Which biaxial strain in the (11-20) plane gives Si2Ge3Sn (P3m1) a mean nearest-neighbour distance of 2.4519 Å, to a tolerance of 0.0010 Å? Runs with GFN1-xTB in tblite settle the question. The available runs are limited to the settings -2.4, -1.6, -0.8 and 0 %.

Starting at −1.6 %, one obtains 2.4590 Å. The search has so far produced a value that is too high. Because stretching a crystal usually moves its atoms apart, it proceeds to −2.4 %, where the result is 2.4514 Å. This falls within the tolerance of the target, so the search ends. Interpolated between the calculated points, a value of exactly 2.4519 Å lies at about −2.347 %.